This search runs through 10 crystals of space group I4mm, one PBE calculation in CP2K 2026.2 at a time, until a minimum direct gap of 3.647 eV, within 0.100 eV, turns up. The table below shows the formation energy of every candidate, taken from earlier calculations.

| candidate | formation energy (eV/atom) |
|---|---|
| ZrTiPb2O6 | -2.36 |
| TaVO5 | -2.42 |
| CaTi2PbO6 | -2.72 |
| Sr3ZrHfO7 | -3.24 |
| BaNb2Al2Pb3O12 | -2.31 |
| ScGaInN3 | -0.44 |
| SrTi2PbO6 | -2.73 |
| BaCaHf2O6 | -3.38 |
| MgTi2PbO6 | -2.52 |
| YScInN3 | -1.11 |

The search draws on a trend in earlier results for crystals of space group I4mm. Those with a higher formation energy mostly show a smaller minimum direct gap.

We begin with CaTi2PbO6, which gives 2.210 eV. The result falls short. The next candidate, BaCaHf2O6, has a lower formation energy of -3.38 eV/atom and yields 3.683 eV. That matches the target of 3.647 eV, and the search ends after two runs.